Crystals that contain strontium: locating a crystal with a chosen formation energy

The goal is a formation energy of -1.78 eV/atom, within 0.08 eV/atom. We test 14 crystals that contain strontium one by one, using PBEsol in VASP 6.6.1.

Earlier calculations provide the following values of volume per atom.

```
candidate       structure  volume per atom (Å³)
BaSr2Ti3O9           Cmmm                 12.10
BaSrLi2F6          P4/mmm                 11.81
SrCa2Zr2Nb2O12       R-3m                 13.69
Ba2SrCaTi4O12        I4mm                 12.14
BaSrPb2O6           Fm-3m                 15.50
BaSrZr2S6           P-6m2                 23.96
SrF2             fluorite                 15.99
Sr2NbGaN4            P4mm                 14.85
Ba3SrTaNbS9          P3m1                 26.60
Ba3SrTa2O9       P6_3/mmc                 16.40
SrSe            rock salt                 29.85
Sr2HfO4            I4/mmm                 14.99
Sr2ScNbO6           Fm-3m                 13.13
Sr2ScNbO6            Amm2                 13.26
```

This trend holds for crystals that contain strontium in earlier results: a larger volume per atom mostly means a higher formation energy. It guides the next choice.

The first candidate is Sr2HfO4. Its formation energy comes out at -3.29 eV/atom. Since the value is too low, we try Ba3SrTaNbS9. Its volume per atom of 26.60 Å³ is larger. The result is -1.54 eV/atom. The last two results suggest, by a linear estimate, a volume per atom of about 25.01 Å³. BaSrZr2S6 is closest among those left, at 23.96 Å³. It yields -1.75 eV/atom. The result is close enough to -1.78 eV/atom, so this is the crystal looked for.